**Matching a target lattice parameter c within a set of crystals with the wurtzite structure**

This search examines 9 crystals with the wurtzite structure for a lattice parameter c of 5.1615 Å, with a tolerance of 0.0900 Å. Each candidate is calculated individually with AM05, using VASP 6.6.1.

The candidates are listed below together with their mean atomic mass, which is known beforehand.

```
candidate  mean atomic mass (u)
BN                         12.4
PbS                       119.6
MnN                        34.5
MgTe                       76.0
GaN                        41.9
AlSb                       74.4
InN                        64.4
AlN                        20.5
GaP                        50.3
```

Earlier results for crystals with the wurtzite structure show that those with a higher mean atomic mass mostly have a larger lattice parameter c. This guides the choice of candidates.

1. The first candidate is InN, with a calculated lattice parameter c of 5.7178 Å.
2. Since the result is too high, the search moves to a lower mean atomic mass. The candidate GaP, whose mean atomic mass is 50.3 u, gives 6.3178 Å.
3. The value obtained for GaP runs counter to the rule of thumb and lies further from the target. Other influences besides the mean atomic mass are thus at work, and the search goes on. As the result exceeds the target, the next candidate should have a lower mean atomic mass. BN, at 12.4 u, is chosen and yields 4.2024 Å.
4. According to a linear estimate based on the last two results, the target corresponds to a mean atomic mass of about 29.6 u. MnN, at 34.5 u, is the closest candidate remaining and gives 5.1801 Å.

This result matches the target within the tolerance, so the crystal is the one being looked for. The search required four runs.